## Searching crystals of space group Pmm2 that contain iridium for a given density of states near the Fermi level

To find a crystal with a density of states near the Fermi level of 0.23 states/eV per atom, within 0.04 states/eV per atom, candidates from a set of 11 crystals of space group Pmm2 that contain iridium are calculated one by one. The calculations use PBEsol in Quantum ESPRESSO 7.5.

The table below lists the volume per atom of each candidate, taken from earlier calculations.

| candidate | volume per atom (Å³) |
|---|---|
| Al3Ir | 14.338 |
| MnFeNi5Ir | 11.213 |
| NiIrSi2 | 12.407 |
| NiIrRu2 | 12.893 |
| Fe2CoPt2Ir3 | 13.284 |
| PdIrSi2 | 13.634 |
| PtIrSi2 | 13.949 |
| Ir2RuW | 14.168 |
| IrRu3 | 13.476 |
| CuIrWMo | 14.068 |
| Ni3Ir | 11.506 |

Within crystals of space group Pmm2 that contain iridium, previous results show an opposite trend between the two properties: as the volume per atom increases, the density of states near the Fermi level mostly decreases. The next candidate is chosen with this in mind. The search begins with PtIrSi2, which gives 0.38 states/eV per atom. Too high, so the next choice is Al3Ir, whose volume per atom is larger (14.338 Å³). The result is 0.24 states/eV per atom. The search stops here, since this crystal is the one that was looked for.